We look for a crystal among 11 crystals of space group C2/m with a density of 5.5 g/cm³, to within 0.3 g/cm³. Each candidate is calculated separately, using PBE in the unnamed code.

We already have the mean atomic mass for all candidates, as listed here.

```
candidate	mean atomic mass (u)
TiTaSi4	57
NaLi3H8Cl4O4	13
Ca4NbAsS8	42
Ca4NbSbS8	45
Sc3AlN4	27
MgSiO3	20
Ca4NbPS8	39
Hf2V2WMo	123
Fe6Co4NiPt	69
Cd2Sb2O7	53
Cr3Se4	67
```

The search is guided by a trend seen in earlier results for crystals of space group C2/m. Those with a higher mean atomic mass mostly also have a higher density.

1. For the first candidate, Ca4NbSbS8, the calculation gives 3.0 g/cm³.
2. The target lies above this result, so the search continues with Fe6Co4NiPt, which has a higher mean atomic mass of 69 u. It yields 9.5 g/cm³.
3. A straight line through the last two results puts the target at a mean atomic mass of about 54 u. Of the candidates left, Cd2Sb2O7 comes nearest (53 u), and it gives 5.4 g/cm³.

This is the crystal the search was looking for.